## Matching a target shear modulus within a set of crystals of space group R3c

To find a crystal with a shear modulus of 18 GPa (tolerance 3 GPa) among 13 crystals of space group R3c, we calculated candidates individually with PBEsol in the unnamed code. Below, the candidates are listed together with their formation energy, taken from earlier calculations.

| candidate | formation energy (eV/atom) |
|---|---|
| Li3BiSe3 | -0.881 |
| MgSiO3 | -2.725 |
| NaNbO3 | -2.560 |
| TaAgS3 | -0.587 |
| AlBiO3 | -2.164 |
| AlInS3 | -0.828 |
| InBiS3 | -0.468 |
| LiTaSe3 | -0.769 |
| RuSbO3 | -0.946 |
| TiCrO3 | -2.477 |
| ZnSnO3 | -1.601 |
| HfCdO3 | -2.534 |
| ScInO3 | -2.593 |

Guided by earlier results for crystals of space group R3c, candidates were chosen on the basis that a higher formation energy mostly goes with a lower shear modulus among them.

1. Starting with AlInS3, we obtain a shear modulus of 39 GPa.
2. With the value above the target, we turned to InBiS3, whose formation energy is higher at -0.468 eV/atom, giving 16 GPa.

No other candidates were needed, because this crystal meets the target of 18 GPa within the tolerance.